At which pressure does the volume per atom of BaGeO3 (cubic perovskite) reach 11.38 Å³? A deviation of 0.02 Å³ is allowed. The runs use LDA in ABINIT. The settings at which a calculation may be performed are restricted to 0, 2, 4 and 8 GPa.

The first run is at 0 GPa. It gives 11.63 Å³. So far the result was too high. It is known that pressure lowers the volume per atom. That pointed to 2 GPa as the next setting. The run gave 11.50 Å³. A linear estimate puts the target near 3.8 GPa. The nearest setting available is 4 GPa. There the result is 11.38 Å³. This result is within the tolerance. In total the search used three runs.